We search for the biaxial strain in the (111) plane that sets the Fermi velocity of LaZn (CsCl type) to 4.166 ×10⁵ m/s within 0.007 ×10⁵ m/s. Each run uses PBEsol in FLEUR MaX-R8.1. Before computing these properties, we relaxed each structure with PBE. Calculations are available only at -3, -2, -1 and 0 %.

We start at 0 %. This gives 4.043 ×10⁵ m/s. Starting from the end of the range gives a value that falls short of the target. All remaining settings lie on one side. The next choice is −1 %, giving 4.115 ×10⁵ m/s. We draw a straight line through the last two results. It reaches the target at about −1.7 %. At −2 %, the nearest option, we obtain 4.162 ×10⁵ m/s. This agrees with the target within the tolerance, and the search ends.